Here the goal is a minimum direct gap of 3.658 eV for Si5GeN8 (R-3m), within 0.006 eV, and the setting to vary is pressure. All runs use HSE06@PBE in GPAW 26.7.0. All calculations start from structures already relaxed with PBE. As for the grid, it covers 0, 1.5, 3 and 6 GPa and nothing in between, since no other settings could be run.

A first run at 3 GPa yields 3.687 eV. To see which way to go from a value that is too high, a second run at 6 GPa is needed. It gives 3.743 eV. A straight line through the last two runs reaches the target at about 1.4 GPa. The nearest available setting is 1.5 GPa, which gives 3.658 eV. With that, the target is met within tolerance and no further runs are needed.